Finding the strain along [11-20] under uniaxial stress at which CdBr2 (R-3m) has a desired band gap

Using VASP with r2SCAN+D3(BJ), we searched for the strain along [11-20] under uniaxial stress that brought the band gap of CdBr2 (R-3m) to 3.306 eV, within a tolerance of 0.007 eV. Only the settings 0, +1.5, +3 and +4.5 % were available for the calculations.

A first calculation was performed at 0 % and yielded 3.399 eV.

With the first result too high at an end of the available range, all remaining candidates lay on a single side. +1.5 % was tried next and gave 3.354 eV.

A linear estimate based on the last two runs gave about +3.1 %, and the next calculation was made at the nearest setting, +3 %. It gave 3.307 eV.

The target of 3.306 eV was thus met within the tolerance, and no further runs were made.